Our target is an elastic constant C11 of 38.86 GPa, with a tolerance of 3.00 GPa, somewhere among 14 crystals of two elements. We calculate the candidates one by one with PBE+D3 in CP2K.

We start from the volume per atom of the candidates, taken from earlier calculations and collected in the table below.

```
candidate    structure  volume per atom (Å³)
AlAs       zinc blende                  23.2
BaSb2           P6/mmm                  36.1
SiPb3             P3m1                  36.8
InP        zinc blende                  26.2
CdSe       zinc blende                  28.8
CdTe       zinc blende                  35.0
Ba2O3           I4_1md                  19.6
AgBr       zinc blende                  29.9
Li3Pb            Fm-3m                  18.4
BaLi2           P6/mmm                  37.8
HgTe          wurtzite                  35.8
GaAs       zinc blende                  23.5
AlH3             Fd-3m                  11.4
SrTl         CsCl type                  34.1
```

To choose the next candidate, the workflow relies on earlier results for crystals of two elements: in these, a larger volume per atom mostly comes with a lower elastic constant C11.

1. We start with BaSb2, which gives 65.08 GPa.
2. The result is above the target. We move to a crystal with a larger volume per atom, BaLi2 at 37.8 Å³, and obtain 18.27 GPa.
3. Fitting a straight line to the last two results places the target at a volume per atom of about 37.1 Å³. SiPb3, at 36.8 Å³, is the closest of those left, and its result is 40.68 GPa.

That settles it after three runs: this crystal is the one we were looking for.